Target: a shortest interatomic distance of 2.672 Å (tolerance 0.003 Å) for Rh (fcc), adjusted through the pressure. Method: r2SCAN, the unnamed code. Calculations are available only at -2, -1, 0, 0.9, 2.1, 4.5, 9, 15, 22.5 and 30 GPa.

The initial calculation at 0.9 GPa yields 2.684 Å. It is known that pressure usually brings the atoms closer together. As the value so far is too high, the next run used 2.1 GPa and yielded 2.681 Å.

From a straight line through the previous two runs, the target is expected at about 5.70 GPa. The next run was therefore made at 4.5 GPa and gives 2.673 Å. The result agrees with the target of 2.672 Å within the tolerance, so no further runs were made.